The lattice parameter a of ZrCoBi (half-Heusler) should come to 6.162 Å, within 0.007 Å. The question is which share of Bi replaced by Sb achieves this. Runs with PET-OMat-S in UPET 0.3.1 are used to find out. Only 0, 25, 50, 75 and 100 % can be used. Other settings are not available for runs.

The search starts at 0 %. The result is 6.229 Å. No setting lies past the one used first. That first value was too high. The search can therefore move in one direction only. It moves to 25 %, which gives 6.196 Å. The last two runs suggest, on a straight line, a setting of about 51 %. The nearest available one is 50 %. At 50 %, the value is 6.164 Å. This is within the tolerance. The search ends.